Selecting from crystals of space group R3m by minimum optical phonon frequency

Among 10 crystals of space group R3m, which has a minimum optical phonon frequency of 55 cm⁻¹, within 5 cm⁻¹? To find out, we calculated the minimum optical phonon frequency of one candidate at a time with LDA in CP2K.

We list below the mean atomic mass of all candidates, which is known beforehand.

```json
[
  {"candidate": "InBAs2", "mean atomic mass (u)": 68.9},
  {"candidate": "ZrTiPTe2", "mean atomic mass (u)": 85.1},
  {"candidate": "Bi2Te2S", "mean atomic mass (u)": 141.0},
  {"candidate": "CrAgTeSe", "mean atomic mass (u)": 91.6},
  {"candidate": "GePbAs2", "mean atomic mass (u)": 107.4},
  {"candidate": "MoS2", "mean atomic mass (u)": 53.4},
  {"candidate": "Al4SbAs3", "mean atomic mass (u)": 56.8},
  {"candidate": "GaInSb2", "mean atomic mass (u)": 107.0},
  {"candidate": "MoSe2", "mean atomic mass (u)": 84.6},
  {"candidate": "ZrSiC2", "mean atomic mass (u)": 35.8}
]
```

Among crystals of space group R3m, a higher mean atomic mass mostly goes with a lower minimum optical phonon frequency, according to earlier results. This guides which candidate to try next. For the first candidate, MoSe2, the calculation yields a minimum optical phonon frequency of 173 cm⁻¹. This is above the target, so we turned to Bi2Te2S, whose mean atomic mass of 141.0 u is higher. Its result is 45 cm⁻¹. Since the result is too low, we moved to a lower mean atomic mass and calculated GePbAs2 (107.4 u), obtaining 38 cm⁻¹. The result for GePbAs2 moved away from the target, against the rule of thumb, so the mean atomic mass is not all that matters here. The search continues nonetheless. Since the result is too low, we moved to a lower mean atomic mass and calculated GaInSb2 (107.0 u), obtaining 35 cm⁻¹. The rule of thumb fails for GaInSb2, whose result lies further from the target. The mean atomic mass alone does not determine the outcome, so we proceed with further candidates. Since the result is too low, we moved to a lower mean atomic mass and calculated CrAgTeSe (91.6 u), obtaining 56 cm⁻¹. With this result, the crystal is identified after five runs.